## Biaxial strain in the (001) plane as a route to a target magnetocrystalline anisotropy per volume in FeNiPd2 (P4/mmm)

Which biaxial strain in the (001) plane gives FeNiPd2 (P4/mmm) a magnetocrystalline anisotropy per volume of -0.510 MJ/m³, within 0.050 MJ/m³, is determined here by calculations with LDA in GPAW 26.7.0. Prior to the calculations, PBEsol was used to relax the crystal structures. Runs could be performed at -1, 0, +1 and +2 % and at no other settings.

The first run, at 0 %, gives -0.646 MJ/m³. Since the value is too low and a single run gives no direction, a second one follows at +1 %, yielding -0.784 MJ/m³. The last two runs, joined by a straight line, point to about -1.0 %. The closest available setting, -1 %, gives -0.394 MJ/m³. The search therefore ends without a match. Its closest result is -0.394 MJ/m³, obtained with -1 %. The target of -0.510 MJ/m³ lies between the results for -1 % and 0 %, and a straight line through them would reach it at roughly -0.5 %.